The aim here is to find the biaxial strain in the (100) plane at which the mean nearest-neighbour distance of Ga2CuAgSe4 (I-4) equals 2.448 Å to within 0.001 Å. The calculations use r2SCAN as implemented in VASP 6.6.1. Calculations are available only at -0.5, 0, +0.5 and +1 %.

The initial run is made at +0.5 % and gives 2.454 Å.
It is known that stretching a crystal usually moves its atoms apart. Given a result that is too high, the search continued with −0.5 %, which gave 2.448 Å.
With this result inside the tolerance, the search is complete.